### Which strain along [1-100] under uniaxial stress brings the volume per atom of TiMoTe4 (P-6m2) to a set value?

The task is to find the strain along [1-100] under uniaxial stress at which TiMoTe4 (P-6m2) has a volume per atom of 26.474 Å³, within 0.020 Å³. Calculations with rev-vdW-DF2 in Quantum ESPRESSO 7.5 provide the answer. Only the settings -1, 0, +1 and +2 % are available for runs.

At 0 %, the first calculation yields 26.340 Å³. So far the result is too low. We know that stretching a crystal usually gives it more volume. This tells us which side to search, and the next run uses +2 %, which gives 26.589 Å³.

From a linear estimate, the target lies at about +1.1 %. You run the nearest setting, +1 %, which gives 26.466 Å³. With this result the search is complete.